A target mean nearest-neighbour distance among crystals of space group P-6m2

The goal is to find, among 12 crystals of space group P-6m2, a crystal with a mean nearest-neighbour distance of 2.61 Å. A deviation of 0.04 Å is accepted. The mean nearest-neighbour distance of each candidate is computed separately with PBE+D3(BJ) in the unnamed code. The known mean atomic mass of each candidate is given in the following table.

| candidate | mean atomic mass (u) |
|---|---|
| NbWSe2S2 | 83 |
| InB7N8 | 19 |
| AlB2N3 | 15 |
| VFeSe2S2 | 55 |
| TaMo2SnSe8 | 94 |
| TiNbW2Se4S4 | 79 |
| ReMo3Se2S6 | 69 |
| AlB2As3 | 46 |
| AlB2P3 | 24 |
| TiReTe2S2 | 92 |
| AlBN2 | 16 |
| ReTeS | 115 |

Earlier results indicate a rule for crystals of space group P-6m2. Those with a higher mean atomic mass mostly show a larger mean nearest-neighbour distance. The search relies on this rule. The first candidate is TiNbW2Se4S4. Its mean nearest-neighbour distance comes out as 2.49 Å. The target is higher than this result. A candidate with a higher mean atomic mass is therefore chosen. TiReTe2S2, at 92 u, gives 2.58 Å. The tolerance is met by this crystal. The search took two runs in total.